Pressure and the electronic permittivity of ScInN2 (R-3m)

At which pressure does ScInN2 (R-3m) reach an electronic permittivity of 8.937, to within 0.020? This is settled by PBE calculations run in the unnamed plane-wave code. Available settings for the runs: 0, 2, 4, 6 and 8 GPa, and no others.

Starting point 0 GPa yields 9.253.

With the starting run at the edge of the range and its value too high, all remaining candidates lie on one side. Result for 2 GPa: 9.165.

Fitting a straight line to the last pair of runs points to about 7.2 GPa. At 8 GPa, the nearest setting on offer, the result is 8.947.

Close enough to 8.937. Done after three runs.